Question: at which thickness of a film with (10-10) faces does the minimum direct gap of ZnS (wurtzite) reach 2.285 eV, within 0.008 eV? Answered by calculations with PBEsol in VASP. Runs can be set up at 6.6, 9.8, 13.1 and 16.4 Å. Intermediate settings are not possible.

Starting at 6.6 Å, the result is 2.377 eV. The starting setting was the end of the available range, and its value was too high. The search can move in one direction only. Next: 9.8 Å, giving 2.286 eV. That meets the target 2.285 eV within tolerance. Search stopped after two runs.